# Finding a crystal with a set effective hole mass among crystals that contain boron

I have 16 crystals that contain boron to choose from, and I want one with an effective hole mass of 0.31 mₑ within 0.06 mₑ. I compute the effective hole mass for one candidate at a time, with PBE in SIESTA 5.4.2. The starting point was a set of structures relaxed earlier with PBEsol. The table below gives the band gap of each candidate, as known from earlier calculations.

| candidate | band gap (eV) |
|---|---|
| Sc2GaBN4 (Pm) | 1.85 |
| AlB2PN2 (I-4m2) | 1.00 |
| NaLiB2Br8 (Amm2) | 4.65 |
| NaLiB2H8 (Amm2) | 6.62 |
| Y2GaBN4 (P3m1) | 0.82 |
| GaIn2BN4 (P3m1) | 0.52 |
| LaAl2BO6 (R32) | 2.89 |
| Al5B3N8 (Cm) | 4.27 |
| Al2GaBN4 (Pm) | 3.83 |
| Al4GaBN6 (P3m1) | 3.68 |
| In2BN3 (Cmc2_1) | 1.14 |
| AlBO3 (R-3c) | 5.87 |
| ScBN2 (P3m1) | 1.98 |
| B3PC6N2 (P1) | 1.79 |
| GaB2PN2 (I-4m2) | 0.93 |
| AlGa2BN4 (P-42m) | 3.02 |

To choose the next candidate, I relied on earlier results for crystals that contain boron: in these, a larger band gap mostly comes with a larger effective hole mass.

The first calculation, for NaLiB2H8, gives 1.39 mₑ. Since the result is too high, I moved to Al5B3N8, whose band gap is smaller at 4.27 eV. The result is 0.88 mₑ. A straight line through the last two results puts the target at a band gap of about 1.64 eV. Of the remaining candidates, B3PC6N2 comes nearest (1.79 eV), and it gives 0.38 mₑ. From a linear estimate over the last two runs, the band gap should be about 1.44 eV. The closest remaining candidate is In2BN3 at 1.14 eV, which gives 0.79 mₑ. For In2BN3 the value moved the wrong way, contrary to what the rule of thumb suggests. So the band gap does not decide everything, and I carry on. Since the result is too high, I moved to GaIn2BN4, whose band gap is smaller at 0.52 eV. The result is 0.29 mₑ. With this result, I have found the crystal I was looking for, after five runs.